The task: among 15 crystals of the WC type, find one with a longitudinal speed of sound of 8.3 km/s, within 0.1 km/s. Each candidate is calculated in turn with PET-OMAD-S in UPET.

Below is the mean nearest-neighbour distance of each candidate, taken from earlier calculations.

```
candidate  mean nearest-neighbour distance (Å)
TiS                                      2.448
TiSe                                     2.569
TaC                                      2.256
NbP                                      2.525
LiPd                                     2.607
GaP                                      2.581
NbAs                                     2.612
WP                                       2.446
CuIr                                     2.621
WC                                       2.193
MoC                                      2.181
NbC                                      2.257
CuRu                                     2.603
YTe                                      3.071
HfSe                                     2.694
```

A rule from earlier results applies to crystals of the WC type. Those with a larger mean nearest-neighbour distance mostly have a lower longitudinal speed of sound. So the mean nearest-neighbour distance guides the choice. First up: YTe, with a longitudinal speed of sound of 4.3 km/s. Too low. We move to a smaller mean nearest-neighbour distance and pick NbC (2.257 Å). The result is 7.3 km/s. This falls short. A smaller mean nearest-neighbour distance should help, so MoC is tried. Its mean nearest-neighbour distance is 2.181 Å, its result 8.3 km/s. It meets the tolerance. This crystal is the answer, found after three runs.